The density of Hf3CrC2N2 (P4mm) is to be brought to 11.239 g/cm³, within 0.020 g/cm³, by a suitable choice of biaxial strain in the (001) plane. The calculations use PBE in VASP. Only the settings -1, -0.5, 0, +0.5 and +1 % are available for runs.

A first run is made at 0 %. It gives 11.423 g/cm³. Here the value is too high, and stretching a crystal usually lowers its density. This points to +0.5 % as the next setting, which yields 11.330 g/cm³. The last two results, joined by a straight line, reach the target at about +0.99 %. A run at +1 %, the nearest setting, gives 11.238 g/cm³. The target, 11.239 g/cm³, is reached within the tolerance, so the search ends.